Which of the crystals of space group Pm that contain carbon has the wanted minimum optical phonon frequency

Among 13 crystals of space group Pm that contain carbon, one with a minimum optical phonon frequency of 42.3 cm⁻¹, within 4.0 cm⁻¹, is wanted. Calculations with PET-OMat-S in UPET treat one candidate at a time.

The table below lists the bulk modulus of each candidate, as known from earlier calculations.

| candidate | bulk modulus (GPa) |
|---|---|
| HfMoCN | 255 |
| Si3Pb5C4 | 36 |
| TaSiC2 | 195 |
| ZrSi7Ge3C5 | 125 |
| Si5Ge4Pb3C4 | 68 |
| TaSi3Ge2C2 | 132 |
| Si4GeSn2C5 | 140 |
| ZrSiC2 | 177 |
| Ta2NbCN2 | 284 |
| TiTa2Nb3C6 | 292 |
| Ti4GeSn2C | 8 |
| ZrHfCN | 235 |
| GePb3C2 | 57 |

Earlier results for crystals of space group Pm that contain carbon show that those with a higher bulk modulus mostly have a higher minimum optical phonon frequency. This trend guides the choice of the next candidate. A first calculation for TaSiC2 gives a minimum optical phonon frequency of 53.9 cm⁻¹. Since the value is too high, the next candidate should have a lower bulk modulus. For ZrSiC2 (177 GPa), the result is 96.6 cm⁻¹. For ZrSiC2, the value moved the wrong way. So the bulk modulus does not decide the matter alone. The search proceeds. Since the value is too high, the next candidate should have a lower bulk modulus. For GePb3C2 (57 GPa), the result is 31.0 cm⁻¹. The last two results define a straight line. It reaches the target at a bulk modulus of roughly 78 GPa, so Si5Ge4Pb3C4, at 68 GPa, is next. Its value is 22.6 cm⁻¹. The result for Si5Ge4Pb3C4 moved away from the target, against the rule of thumb. The bulk modulus is evidently not all that counts. The search continues. Since the value is too low, the next candidate should have a higher bulk modulus. For TaSi3Ge2C2 (132 GPa), the result is 40.3 cm⁻¹. The result falls within the tolerance around the target. This crystal is therefore the one looked for, found after five runs.